We calculate the effective hole mass of 8 crystals of space group Pm one by one with RPBE in SIESTA until one reaches 1.076 mₑ within 0.100 mₑ. All structures have already been relaxed with PBEsol, and we use them as they are. The candidates and their minimum direct gaps, known from earlier calculations, appear in the table.

```
candidate     minimum direct gap (eV)
Zr3Si2GeN8                      1.746
AlGa5P6                         1.742
Hf3Si2GeN8                      2.133
Al2GaBiO6                       2.718
Al4Ga4Sb3As5                    0.405
Sc3BN4                          0.972
ScAl2GaO6                       3.618
Al6Sb3As2P                      0.704
```

For crystals of space group Pm, earlier results show that the effective hole mass mostly rises with the minimum direct gap, with a larger minimum direct gap giving a larger effective hole mass. This steers the search.

The search begins with Al4Ga4Sb3As5. Its effective hole mass is 0.150 mₑ.

We are below the target and move to a larger minimum direct gap: Sc3BN4, at 0.972 eV, yields 1.033 mₑ.

This crystal is the one the search looks for, so it ends here.